Which of 11 crystals that contain yttrium has a band gap of 0.71 eV, within 0.05 eV? The band gap is calculated with WC in FLEUR MaX-R8.1, one candidate at a time. The structures were not relaxed with the method used here but were obtained earlier with r2SCAN. The mean atomic mass of each candidate is known beforehand. The values are:

\begin{tabular}{lr}
\hline
candidate & mean atomic mass (u) \\
\hline
LaYAl2O6 (P4/mmm) & 37.8 \\
Y2In3N5 (Immm) & 59.2 \\
Li2YSbTe2Se2 (P2/m) & 79.7 \\
YSc3Al2N6 (Pmm2) & 30.1 \\
YAl (CsCl type) & 57.9 \\
YSc2In2N5 (R3m) & 47.8 \\
Y2Sc2InN5 (C2/m) & 45.3 \\
Y2Ga3N5 (Immm) & 45.7 \\
YPdSn (half-Heusler) & 104.7 \\
YSc4AlIn2N8 (C2/m) & 39.8 \\
YPd3 (Cu3Au type) & 102.0 \\
\hline
\end{tabular}

For crystals that contain yttrium, earlier results suggest that a higher mean atomic mass usually comes with a smaller band gap, so the choice follows that trend.

We start with Y2In3N5, which gives 0.22 eV.

The value is too low. Moving to a lower mean atomic mass, we calculate Y2Sc2InN5, whose mean atomic mass is 45.3 u, and obtain 0.71 eV.

Since this value is within the tolerance of the target, the crystal is the one sought, found after two runs.